To find a crystal with a band gap of 3.646 eV, within 0.200 eV, among 15 crystals of three elements, we calculate the band gap of the candidates one by one, with PBE in GPAW 26.7.0 with local orbitals. For the structures themselves we relied on a previous relaxation with PBEsol. Each candidate's mean atomic mass is known in advance. Here they are.

```
candidate  structure  mean atomic mass (u)
ZnBeS2         P-4m2                    35
Hf2TiO6       I4/mmm                    56
Si3GeO8         Cmmm                    24
Cd2TeSe         P3m1                   108
ZrTiN2        P4/mmm                    42
Al2BAs3         Imm2                    48
TiSi2O6         C222                    22
ScInO3          C2/m                    42
AlGa2Sb3        Imm2                    89
Be4TeS3        P-43m                    32
MgZr2O5         Cmcm                    36
Zn2TeS          P3m1                    73
GeSnF4        C222_1                    45
GaInP2         P-4m2                    62
ZrHfSe4        I-4m2                    98
```

For crystals of three elements, earlier results suggest that where the mean atomic mass is higher, the band gap is mostly smaller. That points us toward the next candidate.

The search begins with Cd2TeSe, whose band gap turns out to be 0.291 eV. We are below the target, so we move to a lower mean atomic mass and take Hf2TiO6 (56 u). The result is 1.431 eV. The value falls short, so we go to TiSi2O6, whose mean atomic mass of 22 u is lower. We obtain 4.078 eV. Too high. The next candidate, Be4TeS3, has a higher mean atomic mass of 32 u and gives 3.071 eV. The straight line through the two most recent results meets the target at a mean atomic mass near 26 u. So Si3GeO8 is next, at 24 u, and it gives 3.684 eV. With this crystal the target of 3.646 eV is met, and the search ends after five runs.